# A crystal with a specified Fermi velocity from among crystals with the Heusler structure

We sought which of 12 crystals with the Heusler structure has a Fermi velocity of 8.85 ×10⁵ m/s, within 0.20 ×10⁵ m/s, calculating the Fermi velocity one candidate at a time with WC in Elk. All calculations were carried out on structures that had been relaxed beforehand using PBEsol.

The previously known mean atomic masses of the candidates are collected in the following table.

\begin{tabular}{lr}
\hline
candidate & mean atomic mass (u) \\
\hline
LiRh2Sn & 83 \\
SrTlHg2 & 173 \\
TaNbSi2 & 83 \\
TaNbMo2 & 116 \\
Ni2AgSn & 86 \\
SrCdHg2 & 150 \\
NaSrHg2 & 128 \\
TiAlRu2 & 69 \\
LiCdAg2 & 84 \\
MnFe2Si & 49 \\
TiAlNi2 & 48 \\
LiPd2Sn & 85 \\
\hline
\end{tabular}

Since earlier results for crystals with the Heusler structure show that a higher mean atomic mass mostly goes with a higher Fermi velocity, the candidates are chosen with this in mind.

1. Calculated first, TiAlRu2 has a Fermi velocity of 3.39 ×10⁵ m/s.
2. With the result below the target, we turned to SrCdHg2, whose mean atomic mass of 150 u is higher, and found 8.61 ×10⁵ m/s.
3. Being too low, this led us to a candidate with a higher mean atomic mass, namely SrTlHg2 (173 u), for which the calculation gives 8.73 ×10⁵ m/s.

Since this lies within the tolerance, this crystal is the one that was looked for, and three runs were needed in all.